### Reaching a target band gap in MnS (NiAs type) by adjusting the strain along [11-20] under uniaxial stress

This section asks what strain along [11-20] under uniaxial stress brings the band gap of MnS (NiAs type) to 0.70 eV. A tolerance of 0.01 eV applies, and the calculations use SCAN in VASP. Before these calculations, all structures had been relaxed with PBE. No settings other than -2.4, -1.6, -0.8 and 0 % can be run.

The initial run is made at 0 % and gives 0.78 eV.

The opening run, at an outermost setting, returned a value above the target. All remaining candidates lie on one side of it. The search continues with -0.8 %, which gives 0.70 eV. With this value the target is reached within the tolerance. The search is complete.